Screening crystals that contain cadmium for a given band gap

Among 15 crystals that contain cadmium, one with a band gap of 1.494 eV, within 0.070 eV, is sought. Calculations use HSE06 in VASP 6.6.1, for one candidate at a time. These calculations start from structures relaxed beforehand with PBE. The known mean atomic mass of the candidates is as follows.

| candidate | mean atomic mass (u) |
|---|---|
| MnCdTe2 (P4/mmm) | 105.64 |
| Cd4Te2SeS (Pmm2) | 101.98 |
| Cd3Hg3Te2SeS3 (P31m) | 114.11 |
| CdPbS2 (R-3m) | 95.93 |
| MgCd2O3 (P3m1) | 49.52 |
| Cd4Te3Se (P-43m) | 113.93 |
| ZnCdSn2O4 (Amm2) | 59.90 |
| MnCdSe2 (P3m1) | 81.32 |
| Sr2CdP2 (Ibam) | 69.92 |
| MgCd5O6 (Cm) | 56.86 |
| CdSnTeS (R3m) | 97.69 |
| BeCd2Te2Se (P3m1) | 94.67 |
| ZnCd3TeSeS2 (Pm) | 84.16 |
| MgCdHg2Te3S (Aem2) | 119.09 |
| CdPbS2 (P3m1) | 95.93 |

For crystals that contain cadmium, a higher mean atomic mass mostly goes with a smaller band gap. The search uses this trend to pick candidates.

Cd3Hg3Te2SeS3 is calculated first. It gives 0.468 eV. This is too low. So a crystal with a lower mean atomic mass is next: Sr2CdP2, with a mean atomic mass of 69.92 u. It gives 1.679 eV. From the last two results, a linear estimate gives a mean atomic mass of about 76.67 u. Among the remaining crystals, MnCdSe2 is nearest, at 81.32 u. The calculation gives 1.500 eV. The crystal matches the target within the tolerance. The search ends.